Search among crystals of space group C2/m for a wanted volume per atom

The question was which of 8 crystals of space group C2/m would give a volume per atom of 14.25 Å³, with a tolerance of 0.30 Å³. Candidates were calculated one after the other with LDA in SIESTA. The mean atomic mass of each candidate was already known and is listed below.

```
candidate  mean atomic mass (u)
TiSn2S6                      53
TiTaSe2S2                    75
NbInO4                       45
ZrTi2MoC4                    41
Ag2Au3Sn                    154
SrW2O6                       61
ZrPtSe4                     100
FeHgPd2O4                    67
```

The choice of the next candidate followed earlier results for crystals of space group C2/m, in which a higher mean atomic mass was mostly accompanied by a larger volume per atom. First, TiSn2S6 was calculated, giving a volume per atom of 20.36 Å³. The result was above the target, and we moved to a lower mean atomic mass with ZrTi2MoC4 (41 u), which gave 10.44 Å³. Drawing a straight line through the last two results gave a mean atomic mass of about 46 u for the target. We chose NbInO4, whose mean atomic mass of 45 u was nearest among those left, and obtained 14.07 Å³. This crystal met the requirement, and no further candidates were checked.